Which of 8 crystals that contain zirconium has a formation energy of −2.95 eV/atom, within 0.10 eV/atom? To answer this, I calculated the formation energy of one candidate after another with PBEsol in GPAW. For reference, the candidates and their mean nearest-neighbour distance, known from earlier calculations, are:

\begin{tabular}{lrr}
\hline
candidate & structure & mean nearest-neighbour distance (Å) \\
\hline
SrZrAl2O6 & I-42m & 1.98 \\
ZrCo6Si2Ge4 & P-6m2 & 2.40 \\
ZrCo4Mo & F-43m & 2.50 \\
ZrN & WC type & 2.30 \\
ZrNb2 & I4/mmm & 2.83 \\
ZrHf3O8 & P-42m & 2.07 \\
Zr2NiPtSn2 & R3m & 2.65 \\
ZrHfNbSe6 & P3m1 & 2.74 \\
\hline
\end{tabular}

In earlier results for crystals that contain zirconium, the ones whose mean nearest-neighbour distance is larger mostly have a formation energy that is higher. This trend, which I apply only within crystals that contain zirconium, guided the choice.

The first candidate is ZrNb2, whose formation energy comes out as 0.04 eV/atom. The value is above the target. Moving to a smaller mean nearest-neighbour distance, I calculated ZrHf3O8, whose mean nearest-neighbour distance is 2.07 Å, and found −3.52 eV/atom. Since the result falls short of the target, the next candidate has a larger mean nearest-neighbour distance. I took ZrCo6Si2Ge4 (2.40 Å) and obtained −0.51 eV/atom. Because this is too high, I picked ZrN next, with a smaller mean nearest-neighbour distance (2.30 Å). The calculation yields −1.56 eV/atom. The closest value I obtained was −3.52 eV/atom, for ZrHf3O8. Taken together with the rule used to guide the search, the results so far place the mean nearest-neighbour distance of the wanted crystal between 2.07 Å and 2.30 Å. Because none of the remaining untried candidates lies in that window, the search ends here without a match.